For CdSiN2 (R3m), the pressure is varied until the density equals 6.02 g/cm³ within 0.03 g/cm³. Each run is an rSCAN calculation in VASP. Only the settings 0, 4, 8 and 16 GPa can be run.

A first calculation at 4 GPa returns 5.90 g/cm³. Status: too low. Because pressure raises the density, the search moves to 16 GPa, which yields 6.27 g/cm³. The last two runs, joined by a straight line, give an estimate of about 7.9 GPa. The next run is at 8 GPa, the nearest setting available, and gives 6.03 g/cm³. This is within tolerance of the target, and the search ends.

For reference, the runs described above are tabulated here in chronological order.

| pressure (GPa) | density (g/cm³) |
|---|---|
| 4 | 5.90 |
| 16 | 6.27 |
| 8 | 6.03 |